For CsPbBr3 (cubic perovskite), the strain along [110] under uniaxial stress is to be found at which the uniaxial stress equals -0.22 GPa within 0.04 GPa. Runs are made with PBEsol in VASP 6.6.1. Runs are limited to the following settings: -3, -1.5, +1.5 and +3 %.

The initial run is carried out at -3 % and gives -0.44 GPa. A value that is too low has been obtained up to this point. Given that more stretching needs more tensile stress, the next run is made at +1.5 %. The result is 0.21 GPa. A straight line through the last two runs reaches the target at about -1.5 %. The nearest available setting, -1.5 %, gives -0.21 GPa. The target of -0.22 GPa is thus reached within the tolerance, and the search ends here.